**Finding the biaxial strain in the (0001) plane that gives LiAsO3 (R-3) a chosen density**

For LiAsO3 (R-3), the density should reach 4.540 g/cm³, within 0.010 g/cm³. The biaxial strain in the (0001) plane needed is found with PBEsol in VASP 6.6.1. The choice is limited to -1.6, -0.8, 0, +0.8 and +1.6 %, since runs are possible only there.

The first result, at 0 %, is 4.472 g/cm³.

−1.6 % comes next and gives 4.597 g/cm³. It was chosen because the value so far is too low and stretching a crystal usually lowers its density.

Through the last two results, a straight line meets the target at about −0.87 %, so the next run is at −0.8 %. It gives 4.534 g/cm³.

That is close enough to 4.540 g/cm³. The search needed three runs in all.